Using r2SCAN in the unnamed code, the electron affinity of InAgSe2 (I-42d) is calculated at several values of the thickness of a film with (110) faces until it comes to 4.578 eV, within 0.030 eV. Only the following settings can be run: 6.4, 8.6, 10.7 and 12.9 Å.

We start at 6.4 Å and obtain 4.155 eV.

First run: extreme setting, value too low. Only the settings on one side remain, so 8.6 Å comes next. Result: 4.452 eV.

That moved toward the target without reaching it. Going further, to 10.7 Å, gives 4.561 eV.

Since this lies within the tolerance, the setting is accepted and the search ends.